Finding the biaxial strain in the (001) plane at which Y2C3 (I-43d) has a given mean nearest-neighbour distance

The task is to find the biaxial strain in the (001) plane at which Y2C3 (I-43d) has a mean nearest-neighbour distance of 1.793 Å. A deviation of 0.001 Å is allowed. Each run is a calculation with PBEsol, done in Quantum ESPRESSO. Calculations are available only at 0, +0.75, +1.5 and +2.25 %.

First, a run at 0 %. This gives 1.796 Å. Since the first run sits at the end of the range and gives a value that is too high, only one direction is open. We try +1.5 %. This gives 1.789 Å. A linear estimate from the last two runs gives about +0.64 %. The nearest available setting is +0.75 %. There we get 1.792 Å. This is within the tolerance, so the search ends.